We want a lattice parameter b of 8.148 Å for ZnCd2TeSe2 (Cm), within 0.020 Å. The setting to change is the share of Se replaced by S. All runs are PBEsol calculations in the unnamed code. The available settings are 0, 37.5, 62.5, 87.5 and 100 %. Runs at any other setting are not possible.

The first run, at 0 %, gives 8.192 Å.
The first run already sat at an end of the range and came out too high. So the search can only move in one direction. We try 62.5 % next. It gives 8.037 Å.
The target lies between the results at 0 % and 62.5 %. So we try 37.5 %, which lies between them. It gives 8.099 Å.
We end with the pair 0 % and 37.5 %. They are neighbours, and their results lie on either side of 8.148 Å. Neither is within the tolerance. The closer one is 0 %, at 8.192 Å. Along a straight line between the two results, the target would be reached at about 18 %.